Which of 12 crystals of space group I4/mmm has a minimum direct gap of 1.455 eV, within 0.100 eV? The minimum direct gap is calculated with r2SCAN in VASP 6.6.1, one candidate at a time. Earlier calculations supply the volume per atom for all candidates, which are listed here.

```
candidate    volume per atom (Å³)
Sr3Zr2O7                    15.00
Ba2ScGaO4F2                 13.67
Hf3Ti2O10                   10.10
K2Na2I2O                    30.88
In2Pb3O6                    16.08
BaMg2As2                    25.83
Ca4As2O                     22.75
Cs2HgO2                     28.58
Al3InN4                      9.51
BaMg2Sb2                    30.97
Sr4P2O                      26.48
Cs5Sr2Bi3                   51.43
```

Earlier results for crystals of space group I4/mmm link volume per atom and minimum direct gap: where the volume per atom is larger, the minimum direct gap is mostly smaller. This rule guides the search. In2Pb3O6 comes first. Its minimum direct gap is 1.620 eV. Since the value is too high, BaMg2As2 follows, with its larger volume per atom of 25.83 Å³. The result is 1.438 eV. It is therefore the crystal that was sought, and no further candidates need checking.